### Which of the crystals that contain indium has the wanted transverse speed of sound

Question: which of 14 crystals that contain indium has a transverse speed of sound of 2.009 km/s, within 0.100 km/s? We calculate the transverse speed of sound one candidate at a time, using PET-OMAD-S in UPET 0.3.1. For all candidates, the mean atomic mass is known in advance:

```
candidate      structure  mean atomic mass (u)
In8AsP7             Fmm2                  75.6
LiGaInPt           F-43m                  96.6
In2Te5              I4/m                 123.9
In4SbAsP2          I-42m                  89.7
Ga3In2Sb2As3        Imm2                  90.7
YSc3In2N6           Amm2                  44.8
InAlN2               R3m                  42.5
Al5InSb5As            Cm                  77.8
Al3Ga3InSb7           Cm                  89.8
GaInS3                Cm                  56.1
Ga3In3SbAs2P3         Cm                  76.5
AlGa2In2Sb5         C222                 100.5
In2S3                 Cc                  65.2
Sc4GaInN6             Cm                  37.4
```

Among crystals that contain indium, a higher mean atomic mass mostly goes with a lower transverse speed of sound. This comes from earlier results. It helps us pick the next candidate.

The search begins with YSc3In2N6, which gives 4.328 km/s. Above target. The next choice is AlGa2In2Sb5, with a higher mean atomic mass of 100.5 u. Its result is 2.075 km/s. This is the crystal the search was after. It took two runs to find it.